# Matching a desired Debye temperature across crystals that contain cobalt

The question here is which of 13 crystals that contain cobalt has a Debye temperature of 549.31 K, within 7.00 K, with the Debye temperature calculated for one candidate at a time at the PET-OMAD-S level in UPET. Previous calculations have established the mean nearest-neighbour distance for each candidate, and the table that follows gathers these results.

<table>
<tr><th>candidate</th><th>structure</th><th>mean nearest-neighbour distance (Å)</th></tr>
<tr><td>CoSi</td><td>P2_13</td><td>2.2970</td></tr>
<tr><td>Na2Co4CuAgO8</td><td>P-1</td><td>1.9712</td></tr>
<tr><td>ZrCo2Si2</td><td>I4/mmm</td><td>2.3494</td></tr>
<tr><td>Co3NiSi4</td><td>R3</td><td>2.3015</td></tr>
<tr><td>Al3CoRh2</td><td>P-3m1</td><td>2.5041</td></tr>
<tr><td>ScCo2Si2</td><td>I4/mmm</td><td>2.3517</td></tr>
<tr><td>TiCoSb</td><td>half-Heusler</td><td>2.5193</td></tr>
<tr><td>LaCo2Si2</td><td>I4/mmm</td><td>2.4249</td></tr>
<tr><td>YCo2Si2</td><td>I4/mmm</td><td>2.3932</td></tr>
<tr><td>ScHfCo4Si4</td><td>Cmmm</td><td>2.3454</td></tr>
<tr><td>NbCo2Rh</td><td>P4/mmm</td><td>2.5984</td></tr>
<tr><td>AlCo2CuO4</td><td>C2/m</td><td>1.8806</td></tr>
<tr><td>CoRuSi2</td><td>P4/mmm</td><td>2.4315</td></tr>
</table>

Since earlier results for crystals that contain cobalt show that those with a larger mean nearest-neighbour distance mostly have a lower Debye temperature, the mean nearest-neighbour distance of each candidate offered a guide to where its Debye temperature would lie.

Beginning with ScCo2Si2, one obtains a Debye temperature of 579.93 K. Too high a result leads next to CoRuSi2, whose mean nearest-neighbour distance of 2.4315 Å is larger, and the calculation gives 522.77 K. The linear estimate points to a mean nearest-neighbour distance of about 2.3944 Å, and among the crystals still available YCo2Si2, at 2.3932 Å, lies closest. It gives 547.08 K. As this result meets the target within the tolerance, this crystal is the one being looked for, and the search was complete after three runs.